At which strain along a shortest lattice vector under uniaxial stress does the film height of WMoO6 (single layer) reach 6.564 Å, to within 0.010 Å? Calculations with PBE in VASP 6.6.1 are used to find out. A run may be requested at -2.4, -1.2, 0, +1.2 and +2.4 %, but not at any other setting.

The first run, at 0 %, gives 6.440 Å. That is too low, and one run does not show which way to go, so a second run is made at -2.4 %. It gives 6.563 Å. The value lies inside the tolerance, so the search finishes with two runs.